For NiGe (Pnma), the aim was to find the biaxial strain in the (001) plane at which the density came to 7.737 g/cm³, to within 0.010 g/cm³. This was done by calculations with PBE, using SIESTA 5.4.2. Calculations could be performed at -0.75, 0, +0.75 and +1.5 %, and at these settings alone.

The value obtained in the first run, at 0 %, was 7.863 g/cm³.

Because stretching a crystal usually lowers its density, and the value up to this point was too high, +1.5 % was taken as the next setting. It yielded 7.736 g/cm³. With this value inside the tolerance, the search was complete after two runs.